# Screening crystals that contain sulfur by their maximum zone-centre phonon frequency without LO shift

We want a crystal with a maximum zone-centre phonon frequency without LO shift of 476.37 cm⁻¹, give or take 10.00 cm⁻¹, from a set of 15 crystals that contain sulfur. Each candidate gets its own PET-OMat-S+D3(BJ) calculation in UPET. We have the mean nearest-neighbour distance for all candidates from earlier calculations. They are listed here.

```
candidate          mean nearest-neighbour distance (Å)
ZrHfSe2S2 (P3m1)                                  2.59
VReMo2S8 (Imm2)                                   2.37
Al8Te2Se3S3 (Cm)                                  2.43
Hf3SeS5 (P3m1)                                    2.55
LuScB2S6 (R-3)                                    1.97
In4Te2SeS (P3m1)                                  2.72
Bi2TeSeS (R3m)                                    2.94
MoSeS (P6_3mc)                                    2.44
YPS4 (I-4)                                        2.17
PtSn2SeS5 (P3m1)                                  2.54
Mo4Te4Se3S (P3m1)                                 2.59
As2S3 (C2/m)                                      2.36
Sn4Se3S5 (P3m1)                                   2.64
Al5AuS8 (F-43m)                                   2.33
ZrSn4S10 (P-3m1)                                  2.58
```

The choice is guided by earlier results for crystals that contain sulfur. There, crystals with a larger mean nearest-neighbour distance mostly had a lower maximum zone-centre phonon frequency without LO shift.

The search opens with PtSn2SeS5, whose maximum zone-centre phonon frequency without LO shift is 343.46 cm⁻¹. That is below the target. A crystal with a smaller mean nearest-neighbour distance should help, so Al5AuS8 (2.33 Å) is next, giving 480.08 cm⁻¹. That fits the target of 476.37 cm⁻¹. The crystal is found after two runs.